For Si (P6_3/mmc), the strain along [1-100] under uniaxial stress is sought that brings the transverse strain to 0.09 %, within 0.02 %, using PBEsol calculations in VASP 6.6.1. The accessible settings are limited to -1, -0.5, +0.5 and +1 %.

The first run, at +1 %, gives −0.20 %.

So far the result is too low. Because a crystal that is stretched in one direction usually shrinks across it, the search moves to −0.5 %. The result there is 0.10 %. This is within the tolerance, so the search ends.